Which strain along [001] under uniaxial stress gives TaCo3 (Cu3Au type) a volume per atom of 11.712 Å³, within 0.007 Å³? Each run is an r2SCAN calculation in the unnamed plane-wave code. The available settings are -1, 0, +1 and +2 %, and no runs can be made at other values.

Initial setting 0 % gives 11.664 Å³. The value so far is too low. Since stretching a crystal usually gives it more volume, the next setting is +2 %, which gives 11.757 Å³. A straight line through the last two runs reaches the target at about +1.0 %. Nearest available setting: +1 %, giving 11.710 Å³. That is near enough to 11.712 Å³, so the search ends after three runs.